Using SevenNet-0 in SevenNet, I searched for the biaxial strain in the (0001) plane at which the calculated density of C (P6_3/mmc) equals 3.44 g/cm³ to within 0.01 g/cm³. Calculations can be carried out only at the following settings: -0.8, 0, +0.8 and +1.6 %.

I began at −0.8 % and obtained 3.53 g/cm³.

It is known that stretching a crystal usually lowers its density. As my value so far was too high, I moved to 0 %, where the calculation gave 3.48 g/cm³.

The last two runs, joined by a straight line, point to about +0.64 %. At +0.8 %, the closest available setting, I obtained 3.44 g/cm³.

The result agrees with the target within the tolerance, and the search was complete after three runs.